Which of 17 crystals that contain gallium has a density of 5.936 g/cm³, within 0.100 g/cm³? Runs with r2SCAN+D3(BJ) in VASP test one candidate at a time.

Known mean atomic mass of the candidates:

```
candidate,mean atomic mass (u)
NaGaTeSe (R3m),74.82
GaSe (R-3m),74.35
Al2Ga4Se3S3 (Cm),55.50
Ga2Se5 (C2/m),76.33
Ga6Te7Se2 (C2/m),97.97
GaSe (NiAs type),74.35
Al4Ga2In2Te3Se5 (Pm),78.42
Ga2SbAs (P-4m2),84.03
Ga3SbP2 (P3m1),65.48
GaHgSeS (R3m),95.34
GaInSe2 (P-6m2),85.62
Ga4SbAs3 (P-43m),78.18
GaIn3Se3S (Cm),85.39
Ga3SbTe4Se2 (Pm),99.93
GaSe (P6_3mc),74.35
AlGaAsP (P3m1),50.65
Ga2InBi2Sb (P3m1),132.33
```

Among crystals that contain gallium, a higher mean atomic mass mostly goes with a higher density, according to earlier results. We use this to choose the next candidate.

Run 1 is for Ga2InBi2Sb. It gives 6.722 g/cm³. This is too high. The next choice is Ga3SbTe4Se2, whose mean atomic mass is lower, at 99.93 u. It gives 5.880 g/cm³. This is the crystal we were looking for. No further candidate is needed.